Setting the volume per atom of Ge4Se3S (Pm) by biaxial strain in the (001) plane

At which biaxial strain in the (001) plane does the volume per atom of Ge4Se3S (Pm) reach 23.34 Å³, within 0.06 Å³? rev-vdW-DF2 calculations in VASP are used to find out. Runs are available only at -1, 0, +1 and +2 %.

The first run, at 0 %, gives 22.95 Å³. The result so far is too low. Since stretching a crystal usually gives it more volume, the next run uses +2 %, which gives 23.68 Å³. From the last two runs, a straight line places the target at roughly +1.1 %, so the nearest available setting, +1 %, is run next and gives 23.32 Å³. The search is complete after three runs, since this value is within the tolerance.